### Searching over the share of Mo replaced by Ta to reach a target lattice parameter a for ReMo3Te4S4 (Pm)

We searched for the share of Mo replaced by Ta at which ReMo3Te4S4 (Pm) had a lattice parameter a of 5.844 Å, allowing a deviation of 0.010 Å. All runs used PBE+D3(BJ) in GPAW. We restricted ourselves to 0, 33.3, 66.7 and 100 %, because no calculations could be carried out at any other setting.

As a starting point we chose 66.7 %. The result was 5.817 Å. The value was below the target, but a single run did not show the direction to move in. We tried 0 % next and got 5.713 Å.

That step took us away from the target. We went the other way, to 100 %, and got 5.873 Å. Neither 66.7 % nor 100 % gave a result within the tolerance, although the target of 5.844 Å fell between them, and no setting lay between these two. The best we could do was 66.7 %, at 5.817 Å. Drawing a straight line between the two results, we estimated that the target would be reached at about 83 %.